Which of the crystals that contain hafnium has the minimum direct gap we want

Out of 14 crystals that contain hafnium, we want the one with a minimum direct gap of 3.101 eV, give or take 0.100 eV. Each candidate gets its own PBEsol run in GPAW. We already know the formation energy of each candidate from earlier calculations. Here they are.

```
candidate                  formation energy (eV/atom)
HfTiGe2O8 (Pmm2)                              -2.3275
ZrHfSe4 (I4_1/a)                              -1.0785
ZrHfPb2O6 (I4mm)                              -2.5425
BaHfAl2O6 (P4/mmm)                            -2.9163
ZrHfS4 (I4_1/a)                               -1.4052
BaHfS3 (cubic perovskite)                     -1.8710
Hf3SiO8 (I-42m)                               -3.3366
HfSiGeSnO8 (Pmmm)                             -2.2549
MgHfO3 (I4/mcm)                               -2.8721
ZrHf2SnO8 (Pm)                                -3.0493
HfSi2N4 (P2_1/m)                              -1.1867
ZrHfTeO3 (Pmm2)                               -2.6606
HfTiSi2O8 (P3)                                -2.9262
HfFe2MoSb2 (R3m)                              -0.3419
```

Earlier results for crystals that contain hafnium show a pattern. Those with a higher formation energy mostly have a smaller minimum direct gap. We use that to pick the next candidate.

The first run is BaHfS3, and it gives 0.915 eV. That's below the target. We go for a lower formation energy: ZrHf2SnO8, with -3.0493 eV/atom. Result: 3.058 eV. That is within the tolerance of the target. So we have found it, after two runs.